### Crystals of space group P2/c: search for a prescribed static permittivity

This section describes a search among 8 crystals of space group P2/c for one whose static permittivity equals 18.7, within 0.6. Each candidate is calculated individually with PBEsol in VASP 6.6.1. For all candidates, the band gap has already been calculated. The values are collected below.

\begin{tabular}{lr}
\hline
candidate & band gap (eV) \\
\hline
LuNbO4 & 3.338 \\
NbBiO4 & 2.219 \\
HfTiO4 & 2.850 \\
VInO4 & 1.641 \\
TaInO4 & 3.601 \\
ZnWO4 & 2.794 \\
HfGeO4 & 3.569 \\
NbInO4 & 3.220 \\
\hline
\end{tabular}

In earlier results for crystals of space group P2/c, those with a larger band gap have mostly shown a lower static permittivity. The search makes use of this relation when selecting candidates. The search begins with NbInO4. Its static permittivity is calculated to be 20.4. The target has been exceeded, which calls for a larger band gap. The next candidate is LuNbO4, with 3.338 eV, and the result is 18.1. This is the crystal that was sought, and the search concludes here.